I am searching for the strain along [0001] under uniaxial stress that brings the volume per atom of AlGaIn2O6 (P-6m2) to 11.66 Å³, within 0.01 Å³. Each run is a SevenNet-l3i5 calculation in SevenNet 0.13.0. For this, I am restricted to runs at 0, +0.8, +1.6 and +2.4 %.

The first run, at 0 %, gives 11.63 Å³. Result is too low. From physics, stretching a crystal usually gives it more volume. Next I ran +1.6 %, and it gave 11.70 Å³. The last two runs, joined by a straight line, point to about +0.69 %. The closest I can take is +0.8 %, which gives 11.66 Å³. That matches 11.66 Å³ within tolerance. Done.

Below is each run I described above, listed in the order of running.

| strain (%) | volume per atom (Å³) |
|---|---|
| 0 | 11.63 |
| 1.6 | 11.70 |
| 0.8 | 11.66 |